Question: which volume per atom brings the pressure of NaF (CsCl type) to -0.3 GPa, within 0.2 GPa? Method: PBE in VASP 6.6.1. Only 11.756, 12.109, 12.461, 12.541 and 13.218 Å³ can be used as settings.

First run: -1.5 GPa at 12.109 Å³. So far the result is too low. Since a smaller volume means a higher pressure, the search moves to 11.756 Å³. The value there is -0.2 GPa. This lies close enough to the target of -0.3 GPa. The search stops after two runs.